Selecting among crystals that contain silicon by their effective hole masses

Among 13 crystals that contain silicon, I look for an effective hole mass of 1.75 mₑ within 0.07 mₑ. Each candidate is calculated in turn with r2SCAN in GPAW 26.7.0. All structures were relaxed with PBE prior to the calculations reported here.

For each candidate, earlier calculations provide the minimum direct gap, which I list below.

| candidate | structure | minimum direct gap (eV) |
|---|---|---|
| TiSiO4 | I4_1md | 2.0 |
| SiTeO4 | Cmmm | 1.2 |
| Si7Ge3 | Cm | 1.0 |
| ZrSi5C6 | P3m1 | 1.2 |
| Zr3Si5C8 | P3m1 | 1.1 |
| ZnSiN2 | P3m1 | 1.1 |
| Si11Ge | Cm | 1.3 |
| SiGeO4 | I4_1md | 3.4 |
| Si2Ge3SnN8 | Pm | 2.5 |
| NbSi2BiO8 | I-4m2 | 1.2 |
| ZnSiN2 | R3m | 1.0 |
| TiSiO4 | Cmmm | 1.5 |
| LiSiBO4 | I-4 | 7.6 |

Among crystals that contain silicon, a larger minimum direct gap has mostly gone with a larger effective hole mass in earlier results, and I rely on this to choose among the candidates. For the first candidate, ZrSi5C6, the calculation gives 0.83 mₑ. With the result below the target, I move to SiGeO4, whose minimum direct gap of 3.4 eV is larger. The calculation gives 1.32 mₑ. Since the value is too low, the next candidate should have a larger minimum direct gap. I take LiSiBO4 (7.6 eV), which yields 2.29 mₑ. I stopped the search once no untried candidate remained with minimum direct gap between 3.4 eV and 7.6 eV, the range implied by my results and by the search rule. In total I made three runs. The closest I came was SiGeO4's 1.32 mₑ.